Finding the share of Se replaced by S at which Sc2Sb2Te3Se3 (single layer) reaches a given mean nearest-neighbour distance

Consider Sc2Sb2Te3Se3 (single layer). Calculations with PBEsol in GPAW are used to find the share of Se replaced by S at which its mean nearest-neighbour distance equals 2.680 Å, to within 0.002 Å. We are restricted to the settings 0, 33.3, 66.7, 83.3 and 100 %, and no other runs can be performed.

At 83.3 %, the starting point, the result is 2.677 Å. Because the value is too low and one point fixes no direction, we take a second point at 66.7 %, where we find 2.681 Å. The result lies within the tolerance, and the search for 2.680 Å is complete after two runs. Interpolation between the calculated points puts the setting for exactly 2.680 Å at roughly 70.8 %.